This entry determines, by calculations with rigid-ion Morse in LAMMPS 22 Jul 2025, the biaxial strain in the (001) plane that brings the density of Ba2SnO4 (I4/mmm) to 6.85 g/cm³ within 0.02 g/cm³. Calculations are available at the following settings only: -3.6, -2.4, -1.2 and 0 %.

The first calculation, at -3.6 %, yields 6.97 g/cm³. Given that stretching a crystal usually lowers its density, a value that is too high points towards -1.2 %. The run at that setting gives 6.74 g/cm³. A straight line through the last two runs reaches the target at about -2.3 %. The nearest available setting, -2.4 %, gives 6.85 g/cm³. That result lies within the tolerance, and the search is complete.

The runs described above are listed below in the order in which they were carried out.

```
strain (%)  density (g/cm³)
-3.6                   6.97
-1.2                   6.74
-2.4                   6.85
```